A search among crystals of space group Pnma for a given band gap

To find a crystal among 13 crystals of space group Pnma whose band gap equals 2.12 eV within 0.30 eV, we calculated the band gap candidate by candidate using HSE06 in VASP 6.6.1. The geometries underlying these results were relaxed with PBE in a preceding step. For all candidates, the mean atomic mass is available in advance and is summarized below.

| candidate | mean atomic mass (u) |
|---|---|
| P2Te3 | 88.9 |
| LiFePO4 | 22.5 |
| KCdCl3 | 51.6 |
| GeAs2S4 | 50.1 |
| BaF2 | 58.4 |
| Na2Te | 57.9 |
| ZrPbS3 | 78.9 |
| LaTeBr | 115.5 |
| TiO2 | 26.6 |
| ZrPtSi | 104.8 |
| MgCO3 | 16.9 |
| Ba2Sn | 131.1 |
| PbAs2S4 | 69.3 |

Earlier results for crystals of space group Pnma link a higher mean atomic mass to a smaller band gap in most cases, and this tendency served as a guide in choosing among them.

1. For the first candidate, TiO2, we obtain a band gap of 4.49 eV.
2. The value exceeds the target, and we therefore selected BaF2, whose mean atomic mass of 58.4 u is higher. Its calculation gives 8.89 eV.
3. Against the rule of thumb, BaF2 yields a value further from the target, so the mean atomic mass alone cannot account for the trend. We continued with the candidates still left. As the value lies above the target, the search continued with LaTeBr, which has a higher mean atomic mass of 115.5 u and gives 1.40 eV.
4. A straight line through the last two results puts the target at a mean atomic mass of about 110.0 u. Of the candidates left, ZrPtSi comes nearest, with 104.8 u. It gives 0.00 eV.
5. Unexpectedly in light of the rule of thumb, ZrPtSi brings the value further from the target, implying that more than the mean atomic mass is involved. We then continued the search. As the value lies below the target, the search continued with ZrPbS3, which has a lower mean atomic mass of 78.9 u and gives 2.15 eV.

The crystal thus meets the target of 2.12 eV within the tolerance and is the one the search was aimed at.